## The band gap of crystals that contain zinc compared with a target value

Using optB88-vdW in SIESTA, we calculate the band gap of 11 crystals that contain zinc one by one until one reaches 0.70 eV, within 0.05 eV. Before these calculations, the structures had been relaxed with another method, PBE. For all candidates the mean atomic mass is known beforehand. The table below gives it.

<table>
<tr><th>candidate</th><th>structure</th><th>mean atomic mass (u)</th></tr>
<tr><td>Mg2Zn3CdO6</td><td>P3m1</td><td>38</td></tr>
<tr><td>Zr3ZnN</td><td>Cmcm</td><td>71</td></tr>
<tr><td>CaZn2BiAs</td><td>P3m1</td><td>91</td></tr>
<tr><td>Zn5Sn</td><td>R32</td><td>74</td></tr>
<tr><td>ZnCd4Te5</td><td>Imm2</td><td>115</td></tr>
<tr><td>Ca3Zn6BiAs3P2</td><td>P31m</td><td>67</td></tr>
<tr><td>ZnSiN2</td><td>R3m</td><td>30</td></tr>
<tr><td>Zn2Cd2Te3Se</td><td>R3m</td><td>102</td></tr>
<tr><td>ZrNbZn2</td><td>Amm2</td><td>79</td></tr>
<tr><td>InGaZnO4</td><td>R3m</td><td>45</td></tr>
<tr><td>CaZn2AsP</td><td>P3m1</td><td>55</td></tr>
</table>

For crystals that contain zinc, previous results suggest a simple guide: where the mean atomic mass is higher, the band gap is mostly smaller. The candidates are picked with this in mind.

The first calculation, for ZrNbZn2, gives a band gap of 0.00 eV. Since the result lies below the target, we turn to a crystal with a lower mean atomic mass. This is Mg2Zn3CdO6, at 38 u, and it gives 1.31 eV. A linear estimate through the last two results gives a mean atomic mass of about 57 u. Next is CaZn2AsP, with 55 u, the closest among the remaining candidates. The result is 0.68 eV. This crystal is the one that was looked for, so the search ends here.